## Search among crystals that contain germanium for a target band gap

Using VASP and B3LYP, the band gap is calculated for candidates from a set of 12 crystals that contain germanium, one at a time, until a value within 0.1 eV of 1.2 eV is found. Prior to these calculations, all structures were relaxed with PBEsol.

The mean atomic mass of each candidate is already known and is listed below.

```
candidate,structure,mean atomic mass (u)
MgGeO2,Pm,32.23
SiGeSnO6,P1,35.05
SiGe3,R3m,61.49
GeO2,rutile,34.88
Li2GeTeO6,R3,31.01
Ge2SiN4,R3m,32.77
SiGe3,P3m1,61.49
Ge2SnN4,P2_1/m,45.71
MgGeN2,P3m1,31.24
TiGeO4,Cmmm,30.75
HfSi4GeN8,F-43m,33.97
GePbTeSe,R3m,121.60
```

Selection rule, valid for crystals that contain germanium: a higher mean atomic mass mostly indicates a smaller band gap, according to earlier results.

Starting with GeO2, the calculation yields a band gap of 3.8 eV.

Since the value exceeds the target, the search moves to a higher mean atomic mass. SiGe3 (R3m), at 61.49 u, gives 1.4 eV.

The value is too high. GePbTeSe, with its higher mean atomic mass of 121.60 u, is calculated next and yields 1.3 eV.

The search is complete: the crystal sought has been identified after three runs.